Goal: the biaxial strain in the (001) plane that brings the mean nearest-neighbour distance of VCoSi (half-Heusler) to 2.3234 Å, within 0.0010 Å. Each run is a calculation with LDA in CP2K 2026.2. The setup allows runs at 0, +1, +2 and +3 %, with no settings in between or beyond these.

First run: at 0 %, the value is 2.3033 Å.

So far the result is too low. It is known that stretching a crystal usually moves its atoms apart. That points to +2 % as the next setting, and it gives 2.3227 Å. This meets the target of 2.3234 Å within the tolerance, which ends the search.